Finding the biaxial strain in the (0001) plane at which SrCa2As2 (P-3m1) reaches a target electronic permittivity

Calculations with PBEsol+D3(BJ) in VASP are used to find the biaxial strain in the (0001) plane that brings the electronic permittivity of SrCa2As2 (P-3m1) to 7.625, within 0.010. The structures entering these calculations are those obtained earlier by relaxation with r2SCAN. Calculations can be done at -2.4, -1.2, 0, +1.2 and +2.4 % and at no other setting.

At 0 %, the first run gives 7.438. Too low as it stands, the result leaves the direction open, so a second run is made at −2.4 %, giving 7.371. Since the last step moved away from the target, the next run is at +1.2 %, on the opposite side, and yields 7.513. Since the last step fell short, the next run goes further, to +2.4 %, and gives 7.623. This agrees with 7.625 to within the tolerance, and the search is complete.